Which of these 10 crystals of three elements has an effective hole mass of 1.2 mₑ, within 0.1 mₑ? To answer that, the candidates were calculated one at a time with r2SCAN in VASP.

We already have the band gap of each candidate from previous calculations. They are:

| candidate | band gap (eV) |
|---|---|
| Zr3HfSe8 (P-4m2) | 0.715 |
| Sr3SeS2 (P-3m1) | 2.719 |
| Pb6SeS5 (P-6m2) | 1.601 |
| Zn3SnO4 (Cm) | 1.315 |
| Sc2ZnO4 (R3m) | 3.188 |
| HfGeO4 (I-4m2) | 3.588 |
| Lu3AsSe3 (R3m) | 0.971 |
| In2BP3 (Imm2) | 0.524 |
| TaAgO3 (Fd-3m) | 1.355 |
| Pb4Se3S (P-6m2) | 1.465 |

Among crystals of three elements, a larger band gap has mostly gone with a larger effective hole mass in earlier results. I used that to guide the choice.

1. Starting with Pb6SeS5, the calculated effective hole mass is 0.3 mₑ.
2. Since the value falls short, the next candidate is Sr3SeS2, whose band gap of 2.719 eV is larger. The result is 0.6 mₑ.
3. The value is too low. Going to a larger band gap leads to Sc2ZnO4 at 3.188 eV, which gives 1.1 mₑ.

That is close enough to 1.2 mₑ, so the search stops with this crystal.